Using Stillinger-Weber in LAMMPS, we look for the biaxial strain in the (001) plane that brings the mean nearest-neighbour distance of Hg4Te2SeS (Aem2) to 2.626 Å, with a tolerance of 0.001 Å. The available settings are limited to -2.25, -1.5, -0.75 and 0 %.

The first run, at −1.5 %, gives 2.622 Å. Our current value is too low, and stretching a crystal usually moves its atoms apart. The search therefore moves to −0.75 %, which gives 2.626 Å. That is within the tolerance, so the search ends here.